**Finding a crystal with a specified band gap among sheets that contain aluminium**

Among 9 sheets that contain aluminium, we seek one with a band gap of 1.977 eV within 0.080 eV. The calculations use PBE as implemented in VASP, one candidate at a time.

Previous calculations provide the mean nearest-neighbour distance for all candidates. The table below collects them.

| candidate | mean nearest-neighbour distance (Å) |
|---|---|
| ScAl3In2Te6S3 | 2.71 |
| Al6TeSe3S2 | 2.43 |
| Al3Se2S | 2.40 |
| AlInTe2S | 2.73 |
| AlCuAsI | 2.48 |
| Al2TeSe2 | 2.62 |
| GaAlN2 | 1.82 |
| AlSb | 2.57 |
| CrAlBr6 | 2.52 |

Earlier results for sheets that contain aluminium show that a larger mean nearest-neighbour distance mostly goes with a smaller band gap. This trend guides the choice of candidates.

1. We compute GaAlN2 first and obtain 2.621 eV.
2. The value lies above the target, so we move to a larger mean nearest-neighbour distance. Al3Se2S has 2.40 Å and gives 2.018 eV.

It matches 1.977 eV within the tolerance. The search ends after two runs.